### Screening crystals that contain potassium by shear modulus

Among 11 crystals that contain potassium, we look for one with a shear modulus of 117.8 GPa within 3.0 GPa. SevenNet-l3i5+D3(BJ) calculations in SevenNet 0.13.0 handle one candidate after the other.

The following table lists the formation energy for each candidate, taken from earlier calculations.

```
candidate	structure	formation energy (eV/atom)
K4TaSbO6	P3	-1.966
RbK2Ta3B2O12	Amm2	-2.680
Rb2KTa3B2O12	Amm2	-2.671
KAuO2	P2_1/c	-0.723
KTaO3	cubic perovskite	-2.742
KNa3Se2	P-4m2	-1.085
KPH2SeO3	Cm	-1.501
KCdCClO3	P-6m2	-1.556
K3NaSe2	P-4m2	-1.116
KLiNbSbO6	R3	-2.048
CsKSI3Br3	R3m	-1.008
```

Among crystals that contain potassium, a higher formation energy mostly goes with a lower shear modulus, according to earlier results. The search uses this to pick candidates. The first candidate is RbK2Ta3B2O12, with a shear modulus of 61.8 GPa. The result falls short of the target. We pick KTaO3, with a lower formation energy of -2.742 eV/atom, and obtain 116.3 GPa. This crystal reaches the target of 117.8 GPa within the tolerance, and the search stops.